### Choice of strain along [010] under uniaxial stress for a target minimum direct gap in MgHf2O5 (Cmcm)

The strain along [010] under uniaxial stress at which the minimum direct gap of MgHf2O5 (Cmcm) equals 5.674 eV, to within 0.010 eV, is found by calculations in VASP with LAK. The geometries come from an earlier relaxation with r2SCAN. Runs can be carried out at -2.4, -1.6, -0.8 and 0 % and at no other setting.

At −0.8 %, the first run yields 5.554 eV.

Too low. To find the direction, a second run follows at −1.6 %, with the result 5.618 eV.

A straight line through the last two runs reaches the target at about −2.30 %. The nearest available setting is −2.4 %, which gives 5.678 eV.

The result lies within the tolerance, and the search stops here, after three runs.